**Finding the pressure that gives RbI (rock salt) the wanted effective hole mass**

We look for the pressure that gives RbI (rock salt) an effective hole mass of 0.840 mₑ, within 0.020 mₑ, using PBE calculations in Elk. Before these calculations, the structures had been relaxed with another method, PBEsol. The settings that can be run are 0, 1, 2 and 4 GPa, and nothing in between.

We start at 0 GPa and obtain 1.097 mₑ. Since the starting setting was an extreme one and its result came out too high, the search can only move in one direction. Trying 1 GPa gives 0.977 mₑ. From a linear estimate based on the last two runs, the target lies near 2.1 GPa. The closest setting we can use is 2 GPa, giving 0.898 mₑ. The last step went the right way but not far enough, so the next run is at 4 GPa. It gives 0.794 mₑ. Between the neighbouring settings 2 GPa and 4 GPa, the results bracket 0.840 mₑ, yet both miss the tolerance. Of the two, 4 GPa comes closest with 0.794 mₑ. Interpolating linearly, the target would be reached near 3.1 GPa.